Here we search for the share of Lu replaced by Zr that gives LuB2 (P6/mmm) a transverse speed of sound of 3.619 km/s, within 0.100 km/s, using PET-OMAD-S in UPET. The choice is limited to 0, 33.3, 66.7 and 100 %, the only settings at which runs can be made.

Start with 100 %: the result is 5.698 km/s. The first result, taken at an end of the range, was too high. That leaves settings on one side only, so we go on with 66.7 %, which yields 5.080 km/s. The result moved toward the target but did not reach it. Going further, to 0 %, gives 3.684 km/s. That is close enough to the target of 3.619 km/s, and we are done after three runs.